The task is to pick from 10 crystals that contain aluminium one whose estimated Vickers hardness is 3.18 GPa, to within 0.40 GPa. I run SevenNet-0 calculations in SevenNet for one candidate after another. Here is the formation energy of each candidate as known from earlier calculations.

```
candidate           formation energy (eV/atom)
AlGa2SbAs2 (Imm2)                        -0.30
Al2Ga3InSb6 (P3m1)                       -0.15
AlInSbAs (P3m1)                          -0.22
Al5B3N8 (Pm)                             -1.10
Al5Ga3SbP7 (Cm)                          -0.49
Al4BAs5 (Imm2)                           -0.30
Al2Ga3Sb4As (Cm)                         -0.20
Al4As3P (P3m1)                           -0.52
Al3GaIn2P5N (P31m)                       -0.41
AlGaInN3 (Cc)                            -0.62
```

Earlier results for crystals that contain aluminium show that those with a higher formation energy mostly have a lower estimated Vickers hardness. I use this to choose the next candidate.

First I calculate Al2Ga3Sb4As: 2.74 GPa.

To bring the value up I need a lower formation energy, so I calculate AlInSbAs (-0.22 eV/atom) and find 2.59 GPa.

With AlInSbAs I went further from the target, contrary to the rule of thumb. The formation energy alone does not decide the matter, and I go on. Since that falls short, I pick AlGa2SbAs2, with the lower formation energy of -0.30 eV/atom. Its result is 3.23 GPa.

That matches the target of 3.18 GPa within the tolerance, so I stop here.